# Biaxial strain in the (0001) plane needed for the target volume per atom of NbSbBr (P3m1)

Using PBE+D3(BJ) in VASP, we search for the biaxial strain in the (0001) plane at which the volume per atom of NbSbBr (P3m1) equals 22.72 Å³ within 0.03 Å³. Only the settings -1, -0.5, 0, +0.5 and +1 % are available for runs.

The first result, at 0 %, is 23.05 Å³.

The value so far is too high. Since stretching a crystal usually gives it more volume, the next run used -1 %, which gave 22.70 Å³. That lies within tolerance of the target of 22.72 Å³. The search ends after two runs.